Question: which of 12 crystals of three elements has a volume per atom of 29.051 Å³, within 0.800 Å³? The volume per atom is calculated with vdW-DF-cx in SIESTA, one candidate at a time.

Candidates and their known mean atomic mass:

```
candidate  structure  mean atomic mass (u)
Li3SbO4       I4/mmm                 25.82
GaTlSb2        P-4m2                129.41
ZnCdP4          F222                 50.28
CoNiSi4         R-3m                 38.33
PdRhO2          R-3m                 60.33
Li2TiO3         C2/c                 18.29
K2PdC2         P-3m1                 41.73
LaLuO3        I4/mcm                 72.38
NiPtSi2       Pmn2_1                 77.49
ZrHf3Se8        C2/m                104.87
Ba2PdO3         Immm                 71.51
Cu3AuSn4        Pmma                107.81
```

The selection uses a trend seen in earlier results for crystals of three elements: a higher mean atomic mass mostly comes with a larger volume per atom.

The first candidate is LaLuO3. Its volume per atom comes out as 14.449 Å³.

The value is below the target. The next candidate, GaTlSb2, has a higher mean atomic mass (129.41 u) and gives 33.613 Å³.

By a linear estimate, the target corresponds to a mean atomic mass of roughly 115.83 u. Of those left, Cu3AuSn4, at 107.81 u, is the closest and yields 20.049 Å³.

Search ended without a match. From the results obtained and the search rule, the wanted crystal should have a mean atomic mass between 107.81 u and 129.41 u. No untried candidate falls in this interval. Closest result: GaTlSb2, with 33.613 Å³.